Here I determine the strain along [1-100] under uniaxial stress at which ZnO (wurtzite) reaches a volume per atom of 12.384 Å³, within 0.006 Å³, by calculation with PBE in the unnamed plane-wave code. The settings available to me are -1.6, -0.8, 0, +0.8 and +1.6 %, and nothing in between.

Starting at -1.6 %, I get 12.265 Å³.
0 % is the next setting I try, because the value is too low and stretching a crystal usually gives it more volume. It yields 12.327 Å³.
I draw a straight line through the last two results. It meets the target near +1.47 %, so I run at +1.6 %, the closest setting, and get 12.384 Å³.
Answer: +1.6 %. The value there, 12.384 Å³, meets the target after three runs.